Control of minimum direct gap in Mg2In2CdSiO8 (Cm) by biaxial strain in the (001) plane

At which biaxial strain in the (001) plane does the minimum direct gap of Mg2In2CdSiO8 (Cm) come to 1.435 eV, within 0.005 eV? Calculations with PBE, performed in VASP, are used to answer this. Only the following settings can be evaluated: -1.6, -0.8, 0, +0.8 and +1.6 %.

At 0 %, the initial run gives 1.411 eV. This is below the target. As a single run does not show in which direction to move, a second run is made at +1.6 %. It gives 1.363 eV. A linear estimate from the last two runs places the target near -0.80 %. The run is therefore made at -0.8 %, the closest available setting, and gives 1.436 eV. The result is close enough to the target, and the search stops after three runs.

The following table records all runs described above, in chronological order.

| strain (%) | minimum direct gap (eV) |
|---|---|
| 0 | 1.411 |
| 1.6 | 1.363 |
| -0.8 | 1.436 |